At which biaxial strain in its plane does the film height of W2TeSe3 (single layer) come to 3.573 Å, within 0.006 Å? We answered this with MACE-MPA-0+D3(BJ) calculations in MACE. Only -2, -1, 0, +1 and +2 % are available as settings for the runs.

The first run, at 0 %, gives 3.586 Å.

Since the result is too high, we tried +1 % to see the trend. It gives 3.558 Å. No setting met the tolerance. The target of 3.573 Å lies between the results for 0 % and +1 %, which are neighbouring settings, but neither result is close enough. The closest is 0 %, with 3.586 Å. A straight line between the two results reaches the target at about +0.5 %.